Target: a volume per atom of 22.6 Å³ for Si (diamond), within 0.1 Å³. Setting: share of Si replaced by Ge. Method: PBEsol in GPAW 26.7.0. Calculations are available only at 0, 25, 62.5, 87.5 and 100 %.

The first run, at 25 %, gives 20.8 Å³.

The value lies below the target. A second run, at 87.5 %, gives 22.6 Å³ and shows the direction.

The result lies within the tolerance. The search ends after two runs.